### Selection of a crystal from crystals of space group P3m1 by its band gap

A crystal with a band gap of 1.27 eV, to within 0.10 eV, is to be found among 10 crystals of space group P3m1. Each candidate is calculated in turn with mBJ in VASP 6.6.1. The structures used here were obtained beforehand by relaxation with r2SCAN. Known values of the mean atomic mass for the candidates are given in the following table.

```
candidate,mean atomic mass (u)
CdZnS2,60.5
LaScO3,46.4
Cd2HgTe2Se,126.6
Cd6SeS5,76.1
La2LuY3O9,57.6
LaLuO3,72.4
Ga2BSbAs2,70.3
Cd4TeSe3,101.8
Si5SnC6,27.6
Al5BN6,19.1
```

Earlier results for crystals of space group P3m1 show that those with a higher mean atomic mass mostly have a smaller band gap. This was used to guide the choice of candidates. The search begins with Al5BN6, which gives 5.18 eV. The last value lies above the target. Moving to a higher mean atomic mass, Cd6SeS5 (76.1 u) is calculated, and 2.16 eV is obtained. The straight line through the two latest results indicates a mean atomic mass of about 92.9 u. Among those left, Cd4TeSe3, at 101.8 u, is nearest. It yields 1.33 eV. The target of 1.27 eV is matched within the tolerance by this crystal, and the search was closed after three runs.